Which of these 10 crystals that contain vanadium has a maximum zone-centre phonon frequency without LO shift of 530.9 cm⁻¹, give or take 20.0 cm⁻¹? We go through them one by one, computing the maximum zone-centre phonon frequency without LO shift with r2SCAN in the unnamed code. The table below gives the mean atomic mass, which we already have for each candidate.

\begin{tabular}{lrr}
\hline
candidate & structure & mean atomic mass (u) \\
\hline
VPt & CsCl type & 123 \\
HfVN2 & Pmmn & 64 \\
ZrVO4 & Pc & 34 \\
Ta2VN3 & P-6m2 & 76 \\
ZrVB2 & P4/mmm & 41 \\
NbVCN & P3m1 & 42 \\
VW2N3 & P-6m2 & 77 \\
TaVGe & P3m1 & 102 \\
VN & WC type & 32 \\
VSi & rock salt & 40 \\
\hline
\end{tabular}

Among earlier results for crystals that contain vanadium, those with a higher mean atomic mass mostly have a lower maximum zone-centre phonon frequency without LO shift, so that is what guides the choice here.

Beginning with ZrVO4, we get a maximum zone-centre phonon frequency without LO shift of 750.3 cm⁻¹.

The value lies above the target. A crystal with a higher mean atomic mass should help, so HfVN2 (64 u) is next, giving 682.1 cm⁻¹.

We're above the target, so we pick VW2N3, whose mean atomic mass of 77 u is higher. That gives 565.5 cm⁻¹.

The result is too high, so a crystal with a higher mean atomic mass comes next: TaVGe, with a mean atomic mass of 102 u. It gives 295.6 cm⁻¹.

If you put the results up on the board next to the rule that guided the search, they say the mean atomic mass of the crystal we are looking for ought to lie between 77 u and 102 u. When we check the candidates we have not tried yet, though, none of them lands in that range. The nearest result was 565.5 cm⁻¹, which came from VW2N3.